To determine the biaxial strain in the (100) plane that gives TiNbGe2 (Amm2) a Fermi velocity of 6.8 ×10⁵ m/s (within 0.1 ×10⁵ m/s), I performed calculations with r2SCAN+SOC in the unnamed code. The crystal structures used here had previously been relaxed with PBEsol. The available data are limited to the settings -0.75, 0, +0.75 and +1.5 %.

I started the search at 0 %, where the value comes out as 6.5 ×10⁵ m/s.

Being below the target, this result calls for a second run to establish the direction. At +0.75 % I obtain 6.0 ×10⁵ m/s.

From the last two runs, a linear estimate puts the target at roughly -0.45 %. At -0.75 %, the nearest available setting, the result is 6.8 ×10⁵ m/s.

This lies within the tolerance of the target, so I end the search here, after three runs.